I look for the biaxial strain in the (0001) plane that gives WMoTe4 (P-6m2) a band gap of 1.045 eV, within 0.007 eV. Method: GLLB-SC, run in GPAW. I relaxed all crystal structures with rev-vdW-DF2 before these calculations. I can only run the calculation at -2.4, -1.6, -0.8 and 0 %.

The first run, at 0 %, gives 1.093 eV. Since the first run sat at an extreme setting and gave too high a value, only one direction is left to search. The next run used -1.6 %. It gave 0.996 eV. From a straight line through the last two runs: about -0.79 %. Next run at -0.8 %, the closest I can use. Result: 1.043 eV. This result is within the tolerance, so no further runs are needed.